At which share of W replaced by Re does the density of W3MoO12 (P4mm) come to 6.367 g/cm³, within 0.020 g/cm³? Calculations with PBEsol in SIESTA answer the question. A run is possible at 0, 33.3, 66.7 and 100 %, and at no setting in between or beyond.

At 100 %, the first calculation yields 6.591 g/cm³. A value that is too high at the outermost setting leaves only one direction open. The search therefore tries 33.3 % next and obtains 6.378 g/cm³. This value falls within the tolerance of the target, so the search ends here after two runs.